Among 13 crystals that contain germanium, the one with a bulk modulus of 48.63 GPa, within 5.00 GPa, is sought. The bulk modulus is calculated for one candidate at a time with PET-OMAD-S in UPET.

Values of volume per atom from earlier calculations are given below for all candidates.

| candidate | structure | volume per atom (Å³) |
|---|---|---|
| La2AgPtGe2 | P-6m2 | 22.5 |
| ZrSiGe4N8 | R3m | 10.3 |
| Ge2SnPb2 | R3m | 32.2 |
| Mg5Ge3H | I4/mcm | 17.4 |
| Ge2SnPbBi4Te10 | P1 | 32.6 |
| TiNbSi3Ge | C2 | 14.5 |
| Ge3Pb | R3m | 27.2 |
| NbSi3Ge2C2 | Cm | 14.2 |
| YNbBe2Ge2 | P-3m1 | 15.2 |
| Ge2SnS3 | Cm | 21.1 |
| Ge2SnN4 | P2_1/m | 13.7 |
| MgGeP2 | I-42d | 21.9 |
| Si3Ge2SnC2 | P3m1 | 16.7 |

In earlier results for crystals that contain germanium, the volume per atom and the bulk modulus mostly change in opposite directions. This relation, limited to crystals that contain germanium, served as a guide in the search.

The first candidate is ZrSiGe4N8, for which a bulk modulus of 235.44 GPa is obtained. This result is too high, so a crystal with a larger volume per atom is taken next: Ge2SnPb2, with a volume per atom of 32.2 Å³. It gives 39.05 GPa. A crystal with a smaller volume per atom is required because the result lies below the target. Ge3Pb, with a volume per atom of 27.2 Å³, is calculated next and gives 47.56 GPa. This is within the tolerance of the target, 48.63 GPa, and this crystal is therefore identified as the one sought. The search ended after three runs.